The task is to find, among 9 crystals of space group Pmm2 that contain selenium, one whose band gap is 0.27 eV within 0.05 eV. Candidates are calculated one by one with PBE, using GPAW 26.7.0. The crystal structures had been relaxed beforehand with PBEsol. Each candidate's mean atomic mass is known beforehand and appears in the table below.

| candidate | mean atomic mass (u) |
|---|---|
| Zn4TeSe2S | 72 |
| BeCdTeSe | 82 |
| Cd2Hg2Te2SeS | 124 |
| Zn2CdHgTe2Se2 | 107 |
| Cu3TeSe | 79 |
| Cd4TeSe2S | 96 |
| Zn4TeSeS2 | 67 |
| MgZnHg2Se4 | 101 |
| Ge3SnSe3S | 76 |

Earlier results for crystals of space group Pmm2 that contain selenium show that those with a higher mean atomic mass mostly have a smaller band gap. This trend guides the choice of candidates.

1. A first calculation, for Cd4TeSe2S, yields a band gap of 0.52 eV.
2. Above the target as it is, this result calls for a crystal with a higher mean atomic mass. The choice falls on Zn2CdHgTe2Se2, with 107 u, which gives 0.26 eV.

This crystal is the one sought, and the search ends after two runs.